Which of 14 aluminium-doped crystals that contain oxygen has a change in volume per atom of 1.997 %, within 0.200 %? To answer this, candidates are calculated one after another with r2SCAN in VASP.

Earlier calculations provide the distance to the site's neighbours of each candidate, as listed below.

```
candidate  crystal structure                      defect  mean distance to neighbours (Å)
YAuO2               P6_3/mmc  Al-doped, cell of 32 atoms                             1.99
LaNbSi2O8              I-4m2  Al-doped, cell of 48 atoms                             1.79
Mg2Zn3O5                Imm2  Al-doped, cell of 30 atoms                             1.80
PbO2                P4_2/mnm  Al-doped, cell of 24 atoms                             1.96
GeSnO4               P-42_1m  Al-doped, cell of 24 atoms                             1.93
CrO2                P4_2/mnm  Al-doped, cell of 24 atoms                             1.89
Li2GeO3               Cmc2_1  Al-doped, cell of 36 atoms                             1.76
Bi2SeO2               I4/mmm  Al-doped, cell of 25 atoms                             1.83
ZnSnO3                   R3c  Al-doped, cell of 40 atoms                             1.96
CaMgC2O6                 R-3  Al-doped, cell of 40 atoms                             1.73
Mg3ZnO4                Pm-3m  Al-doped, cell of 32 atoms                             1.94
MgZn5O6                 C222  Al-doped, cell of 24 atoms                             1.80
Li2SiO3               Cmc2_1  Al-doped, cell of 36 atoms                             1.74
HfZn2SnO6                 R3  Al-doped, cell of 40 atoms                             1.88
```

For aluminium-doped crystals that contain oxygen, earlier results show that a larger distance to the site's neighbours mostly goes with a smaller change in volume per atom, and the choice of candidates followed this trend.

The first candidate is Al-doped GeSnO4, and its change in volume per atom comes out as -3.192 %.

This is too low, so a crystal with a smaller distance to the site's neighbours is next: Al-doped CaMgC2O6, whose distance to the site's neighbours is 1.73 Å. It gives 1.893 %.

This crystal is therefore the one the search was looking for.